To find the strain along [001] under uniaxial stress giving Al3GaAs2P2 (Pm) a volume per atom of 21.76 Å³ (tolerance 0.01 Å³), a series of PBEsol calculations was carried out in VASP. Results can only be obtained for 0, +0.8, +1.6 and +2.4 %.

The initial calculation, at 0 %, returns 21.59 Å³. At this stage the result is too low. It is known that stretching a crystal usually gives it more volume, so the search moved to +1.6 %, which gave 21.76 Å³. This meets the target within the tolerance, so the search is complete after two runs.